For BaMgTe2O7 (Ama2), runs with r2SCAN in VASP 6.6.1 search for the strain along [100] under uniaxial stress that brings the minimum direct gap to 2.61 eV, within 0.01 eV. Runs are possible only at -3, -1.5, 0, +1.5 and +3 %.

First run: 0 %, giving 2.73 eV.

Since the value is too high and a single run cannot tell the direction, +3 % is tried next, giving 2.61 eV. This falls within the tolerance, so the search for 2.61 eV ends with two runs.